# Search over biaxial strain in the (001) plane for the volume per atom of Al2In2PN3 (Pmm2)

Target: volume per atom of 14.979 Å³ for Al2In2PN3 (Pmm2), within 0.010 Å³. Setting to vary: biaxial strain in the (001) plane. Calculations with PET-OMAD-S in UPET. We can compute at 0, +0.75, +1.5 and +2.25 % and at no other settings.

Run 1, at 0 %, gives 14.833 Å³. Value too low at this point. Stretching a crystal usually gives it more volume, so we try +0.75 % next. The run gives 14.913 Å³. A line through the last two points hits the target near +1.37 %. Closest option is +1.5 %. Got 14.980 Å³. This meets the target of 14.979 Å³. Done after three runs.